Calculations with PET-MAD-S 1.6 in UPET are used to find the biaxial strain in the (001) plane at which Li2CN2 (I4/mmm) has a strain normal to the plane of 1.757 %. A deviation of up to 0.200 % is accepted. A run can be set up at -3, -1.5, +1.5 and +3 %, but not at any other setting.

At +1.5 %, the first value is −0.964 %. The current result is too low, and a crystal that is stretched in a plane usually gets thinner across it. The search therefore continues with −1.5 %, which gives 0.932 %.

By a linear estimate from the last two runs, the target lies at about −2.8 %. The next run uses the nearest setting, −3 %, and gives 1.808 %. This is within the tolerance. The search is complete.